Among 9 crystals that contain calcium, I looked for one with a maximum zone-centre phonon frequency without LO shift of 879.74 cm⁻¹, within 20.00 cm⁻¹, calculating the maximum zone-centre phonon frequency without LO shift with PET-OMat-S in UPET 0.3.1 for one candidate at a time. Earlier calculations provide the bulk modulus for all of the candidates, which I list here.

| candidate | bulk modulus (GPa) |
|---|---|
| CaClF (P4/nmm) | 49.09 |
| CaY2Ge2 (P4/mbm) | 61.68 |
| CaHg (CsCl type) | 34.22 |
| CaMg2AsP (P3m1) | 52.01 |
| CaZrNi6B (P4mm) | 147.32 |
| CaCoNiSn2 (I-4m2) | 66.35 |
| CaRh2O6 (P-31m) | 90.11 |
| Ca2CoWO6 (Fm-3m) | 148.57 |
| CaFeCoBi2 (I-4m2) | 56.28 |

The search was guided by a trend seen in earlier results for crystals that contain calcium, namely that a higher bulk modulus mostly comes with a higher maximum zone-centre phonon frequency without LO shift.

The first calculation, for CaY2Ge2, gave 218.07 cm⁻¹. That is too low, so I took a crystal with a higher bulk modulus next: CaZrNi6B, with a bulk modulus of 147.32 GPa. It gave 482.92 cm⁻¹. Since this falls short of the target, I turned to a crystal with a higher bulk modulus, namely Ca2CoWO6 (148.57 GPa), and obtained 877.26 cm⁻¹. This is the crystal I was looking for, so the search ends here.